For HfCo2 (cubic Laves) I looked for the biaxial strain in the (001) plane that gives a density of 12.658 g/cm³, accepting a deviation of up to 0.010 g/cm³. The calculations were done with PBEsol in GPAW 26.7.0. Runs are available only at -1.5, -1, -0.5 and 0 %.

At 0 % the result is 12.586 g/cm³. It is known that stretching a crystal usually lowers its density. The value I have is too low, so I stepped to -1 % on the appropriate side and obtained 12.726 g/cm³. From the last two runs, a linear estimate points to about -0.51 %, so I chose -0.5 % as the nearest available setting. It gives 12.656 g/cm³. That meets the target within tolerance. I ended the search after three runs.